Pressure as a control on the elastic constant C12 of Na2O (antifluorite)

For Na2O (antifluorite), the question is which pressure yields an elastic constant C12 of 30.8 GPa within 1.0 GPa. Calculations with PET-OMAD-S, carried out in UPET, provide the answer. Calculations are available only at the following settings: 0, 2.5, 5 and 7.5 GPa.

A first calculation at 0 GPa gives a value of 20.8 GPa. Starting from an end setting, the search obtained a value below the target, so only settings on the opposite side remain under consideration. Of these, 5 GPa is taken next and gives 37.4 GPa. From a linear estimate based on the last two runs, the target should lie near 3.0 GPa. A run at the nearest available setting, 2.5 GPa, gives 30.2 GPa. With the result now inside the tolerance, the search ends. It required three runs in all.